# Tuning the density of In6SbAs4P (P3m1) by strain along [0001] under uniaxial stress

Search for the strain along [0001] under uniaxial stress that brings the density of In6SbAs4P (P3m1) to 5.174 g/cm³, within 0.005 g/cm³, using PBE calculations in Quantum ESPRESSO 7.5. The available settings are -1.2, 0, +1.2 and +2.4 %. No runs are possible between or beyond them.

The first calculation, at 0 %, comes out at 5.241 g/cm³. As the value is too high and stretching a crystal usually lowers its density, the search moves to +2.4 %. This gives 5.171 g/cm³. That meets the target of 5.174 g/cm³ within tolerance. No further runs needed. For exactly 5.174 g/cm³, interpolation between the runs gives a setting of about +2.30 %.